For Al2Se2BrCl (Pmm2), the biaxial strain in the (001) plane is to be found at which the maximum zone-centre phonon frequency without LO shift equals 390.89 cm⁻¹ to within 1.00 cm⁻¹. The question is answered by calculations with PBE+D3(BJ), using VASP 6.6.1. No settings other than -2.4, -1.2, 0, +1.2 and +2.4 % were considered in the calculations.

At +1.2 %, the first run yields 378.41 cm⁻¹. The value is too low. Since one run does not show which way to go, a second run is made at +2.4 %. It gives 371.66 cm⁻¹. The last two runs, joined by a straight line, place the target at about -1.0 %. At -1.2 %, the nearest setting available, 391.12 cm⁻¹ is obtained. This value lies within the tolerance, so the search was concluded after three runs.